Selection among crystals of three elements by mean nearest-neighbour distance

The search covers 12 crystals of three elements. Its aim is a mean nearest-neighbour distance of 1.9406 Å, within 0.0400 Å. Each step is one calculation with r2SCAN+rVV10 in the unnamed plane-wave code.

Already known for all candidates is the mean atomic mass. It appears in the table.

| candidate | structure | mean atomic mass (u) |
|---|---|---|
| Pb7SeS6 | C2/m | 123 |
| ReWS6 | P4/m | 70 |
| Al2PtIr | Heusler | 110 |
| Ta8Nb2C5 | C2/m | 113 |
| Al2CuIr | Heusler | 77 |
| ZrPtGe2 | P4/nmm | 108 |
| ZrNiGe | half-Heusler | 74 |
| ZnCoTe2 | P-4m2 | 95 |
| GeSb2Te4 | R-3m | 118 |
| AlSnTe3 | P-31m | 106 |
| Si7GeC8 | R3m | 23 |
| Ga3AlN4 | P3m1 | 37 |

The choice of candidate follows a rule for crystals of three elements. In earlier results, a higher mean atomic mass mostly came with a larger mean nearest-neighbour distance.

Candidate one is Pb7SeS6. The calculated value is 2.9708 Å. The value is too high. The search moves to a lower mean atomic mass. For Si7GeC8, with 23 u, the result is 1.8885 Å. The last two results, joined by a straight line, suggest a mean atomic mass of about 28 u. Among those left, Ga3AlN4 (37 u) is closest, and it gives 1.9197 Å. With this result the search is complete after three runs. This crystal is the answer.